At what biaxial strain in the (0001) plane does the mean nearest-neighbour distance of Li2VBiO6 (R3) come to 1.938 Å, within 0.001 Å? Calculations with PBEsol in CP2K answer this. The available settings are limited to -1, 0, +1 and +2 %.

We start at 0 % and get 1.929 Å. Our current value is too low, and stretching a crystal usually moves its atoms apart. The search therefore moves to +2 %, which gives 1.947 Å. Drawing a straight line through the last two results, we expect the target near +1.0 %. We take the closest available setting, +1 %, and get 1.938 Å. That is within the tolerance, so the search ends here.